Using PBEsol in Quantum ESPRESSO, the formation energy is calculated for candidates from 12 crystals that contain silver in turn until one lies within 0.0700 eV/atom of -1.7051 eV/atom. Earlier calculations give the mean nearest-neighbour distance for every candidate, as shown in the following table.

\begin{tabular}{lrr}
\hline
candidate & structure & mean nearest-neighbour distance (Å) \\
\hline
MgZnAg2 & Heusler & 2.7600 \\
VAgTe2 & R-3m & 2.8057 \\
V2InAgO6 & P4/mmm & 2.0252 \\
V2AgHO6 & R3 & 1.6927 \\
NiAgAsCl & R3m & 2.3933 \\
AgBr & rock salt & 2.8372 \\
AgPt & Pm & 2.7719 \\
Cu2AgF3 & P-3m1 & 2.2213 \\
Ni2AgGe & Heusler & 2.5458 \\
MgAgAuSn & F-43m & 2.9054 \\
Zn3AgSbO6 & R-3c & 1.9627 \\
CrAgTe2 & P-3m1 & 2.8071 \\
\hline
\end{tabular}

Among crystals that contain silver, a larger mean nearest-neighbour distance has mostly gone with a higher formation energy in earlier results. The choice of candidates follows this trend.

The first candidate is CrAgTe2, with a formation energy of -0.0506 eV/atom. Since the value is above the target, a crystal with a smaller mean nearest-neighbour distance is chosen next. This is V2AgHO6 (1.6927 Å), which gives -1.6731 eV/atom. The value falls inside the tolerance. This is the crystal the search was for.